We look for the pressure at which InSb (zinc blende) has a minimum direct gap of 1.26 eV, within 0.05 eV, using PBEsol0 calculations in PySCF. The geometries come from an earlier relaxation with PBEsol. Calculations are available only at the following settings: 0, 2, 4, 6 and 8 GPa.

A first calculation at 0 GPa yields 0.73 eV. The opening run took the outermost setting and fell short of the target. This leaves a single direction open. Moving to 2 GPa gives 1.02 eV. A straight line through the last two runs reaches the target at about 3.7 GPa. The nearest available setting is 4 GPa, which gives 1.27 eV. With this value inside the tolerance, no further runs are needed.